Which of the crystals that contain titanium has the wanted Young's modulus

Among 11 crystals that contain titanium, one with a Young's modulus of 365.84 GPa is wanted. Results within 10.00 GPa count as a match. The Young's modulus comes from PET-OMat-S calculations in UPET, done for one candidate after another.

Earlier calculations give the mean nearest-neighbour distance for every candidate. We collect them in the following table.

```
candidate             mean nearest-neighbour distance (Å)
Ti4Co7Si3Ge3 (R3m)                                  2.401
TiCoNi2Ge4 (Pm)                                     2.410
Ti2NbN3 (I4/mmm)                                    2.112
TiTaNbSi6 (P2)                                      2.571
Ti6NbCu4Mo (Pmmm)                                   2.681
ZrHfTi4N6 (P3m1)                                    2.167
Ti4Ta2CrAlC4 (P-6m2)                                2.249
Ti4AlPbC2 (P-6m2)                                   2.342
Ti2Pt2SiGe (R3m)                                    2.550
TiNi (CsCl type)                                    2.602
Hf3Ti2N5 (Immm)                                     2.187
```

The choice of candidate follows earlier results. For crystals that contain titanium, the Young's modulus mostly falls as the mean nearest-neighbour distance rises.

I started with Ti4Co7Si3Ge3. The calculation gives 266.89 GPa.

Since the value is too low, the search moves to a smaller mean nearest-neighbour distance. The next candidate is Ti4Ta2CrAlC4, with 2.249 Å. It gives 287.86 GPa.

The result falls short of the target. The next crystal needs a smaller mean nearest-neighbour distance. ZrHfTi4N6 fits this with 2.167 Å. Its result is 367.71 GPa.

The target of 365.84 GPa is met within the tolerance. The search over crystals took three runs.